The question is which of 12 crystals of three elements has a band gap of 4.7 eV, within 0.2 eV. The band gap is calculated for one candidate at a time with HSE06+SOC in the unnamed plane-wave code.

For all candidates the mean atomic mass is available in advance. It is listed below.

| candidate | structure | mean atomic mass (u) |
|---|---|---|
| CdIn2Se4 | I-4 | 94 |
| CsPbCl3 | cubic perovskite | 89 |
| RbZnF3 | cubic perovskite | 42 |
| CsPbI3 | cubic perovskite | 144 |
| CsCdCl3 | cubic perovskite | 70 |
| NH4Br | P-43m | 16 |
| CsPbF3 | cubic perovskite | 79 |
| BaZrO3 | cubic perovskite | 55 |
| Na3SbSe4 | I-43m | 63 |
| LaAlO3 | cubic perovskite | 43 |
| CsSnI3 | P4/mbm | 126 |
| LiInTe2 | chalcopyrite | 94 |

In earlier results for crystals of three elements, the mean atomic mass and the band gap mostly move in opposite directions, a higher mean atomic mass corresponding to a smaller band gap. This trend directs the search.

1. The first calculation, for LiInTe2, yields a band gap of 2.1 eV.
2. Being below the target, the result points to a crystal with a lower mean atomic mass. For LaAlO3, with 43 u, the calculation gives 4.8 eV.

With this result the search among the crystals is complete, after two runs.